Selecting one of the crystals that contain arsenic by effective electron mass

Among 13 crystals that contain arsenic, one is sought whose effective electron mass equals 0.32 mₑ to within 0.02 mₑ. Calculations with PBE in VASP are made for a single candidate at a time.

The minimum direct gap of each candidate is known from earlier calculations and is listed below.

\begin{tabular}{lr}
\hline
candidate & minimum direct gap (eV) \\
\hline
Au2BiAsO8 (C2) & 1.13 \\
Al2In3As2P3 (R3m) & 0.50 \\
CaNbAsO6 (P312) & 2.48 \\
Al6BAs6P (Imm2) & 0.97 \\
Al4GaAs4P (R3m) & 1.25 \\
Ba3AsPO8 (R3m) & 4.33 \\
Al2InAsP2 (P3m1) & 0.94 \\
AlGa5As6 (C222) & 0.41 \\
BiAsO4 (I4\_1/a) & 2.90 \\
Ga7As2P5 (R3m) & 0.99 \\
Al6GaBAs8 (P-42m) & 1.09 \\
Al2Ga3As3P2 (R3m) & 0.92 \\
Al2AsP (Pm) & 1.41 \\
\hline
\end{tabular}

For crystals that contain arsenic, previous results indicate that the effective electron mass is mostly larger where the minimum direct gap is larger, and the search makes use of this.

1. The first candidate is Al2In3As2P3, whose effective electron mass comes out at 0.06 mₑ.
2. The value falls short of the target, so the next candidate should have a larger minimum direct gap. Al4GaAs4P, at 1.25 eV, gives 0.10 mₑ.
3. The result lies below the target. The next choice, Al2AsP, has a larger minimum direct gap of 1.41 eV and gives 0.32 mₑ.

This meets the target of 0.32 mₑ to within tolerance, and the search among the crystals ends.